This experiment determines, with SevenNet-0+D3(BJ) in SevenNet, the strain along [0001] under uniaxial stress at which K2CO3 (P6_3/mmc) has a volume per atom within 0.030 Å³ of 16.672 Å³. Calculations can be carried out at the following settings only: -3, -1.5, 0, +1.5 and +3 %.

Run 1, at 0 %, gives 16.514 Å³. At this stage the result is too low, and stretching a crystal usually gives it more volume. Setting +3 % is therefore run next. It gives 16.791 Å³. A straight line through the last two runs reaches the target at about +1.7 %. The nearest available setting is +1.5 %, which gives 16.654 Å³. The result agrees with the target of 16.672 Å³ to within the tolerance, so the search is complete after three runs.